Which of 12 crystals of space group Imm2 that contain arsenic has a density of 5.609 g/cm³, within 0.100 g/cm³? Candidates are calculated one at a time with LDA in SIESTA. For guidance, the table gives the known mean atomic mass of every candidate.

| candidate | mean atomic mass (u) |
|---|---|
| Ga4AsPN2 | 51.6 |
| Ga3Sb2As | 87.9 |
| GaIn2As3 | 87.4 |
| Al4AsPN2 | 30.2 |
| B4AsPN2 | 22.1 |
| Ga2Sb3AsN4 | 63.6 |
| In3AsP2 | 80.2 |
| Al3AsP2 | 36.3 |
| Ga3AsN2 | 52.0 |
| In3SbAs2 | 102.7 |
| Al2In6Sb2As5P | 87.0 |
| Ga2In3AsN4 | 61.5 |

Earlier results for crystals of space group Imm2 that contain arsenic show that those with a higher mean atomic mass mostly have a higher density. This guides the choice among the candidates.

Al4AsPN2 is calculated first and gives 2.648 g/cm³. The result lies below the target, so the search moves to a higher mean atomic mass. Al2In6Sb2As5P, at 87.0 u, gives 5.237 g/cm³. The linear estimate from the last two results is a mean atomic mass of about 95.2 u. Of the crystals left, Ga3Sb2As, at 87.9 u, is nearest, and it gives 5.567 g/cm³. Close enough to 5.609 g/cm³. This crystal is the one, found after three runs.